Adjusting the strain along [1-100] under uniaxial stress to set the transverse strain of WMoSeS3 (P3m1)

This section asks which strain along [1-100] under uniaxial stress gives WMoSeS3 (P3m1) a transverse strain of 0.35 %, within 0.05 %. Each run is a GFN1-xTB calculation in tblite 0.8.0. Runs are only possible at the following settings: -3, -1.5, +1.5 and +3 %.

A first calculation at +3 % yields −0.47 %. It is well established that a crystal that is stretched in one direction usually shrinks across it. With the current value too low, the sensible next choice is −1.5 %, and it yields 0.25 %. The last step went the right way but not far enough, so we continue to −3 %. It gives 0.50 %. This search finds no suitable setting. The closest result is 0.25 %, from −1.5 %, and it belongs to the neighbouring pair −3 % and −1.5 %, whose results lie on either side of the target of 0.35 % without either being within the tolerance. A straight line between them reaches the target at roughly −2.1 %.